## Search over biaxial strain in its plane for a target mean nearest-neighbour distance of VSe2 (single layer)

The task is to find the biaxial strain in its plane at which the mean nearest-neighbour distance of VSe2 (single layer) reaches 2.477 Å, within 0.001 Å. This is determined by calculations with PBEsol in GPAW. Only the settings -1, 0, +1 and +2 % can be run.

Run 1 at +2 % gives 2.494 Å. Given that the present value is too high and that stretching a crystal usually moves its atoms apart, the appropriate next setting is 0 %. It gives 2.477 Å. This meets the target of 2.477 Å within the tolerance, and the search stops here.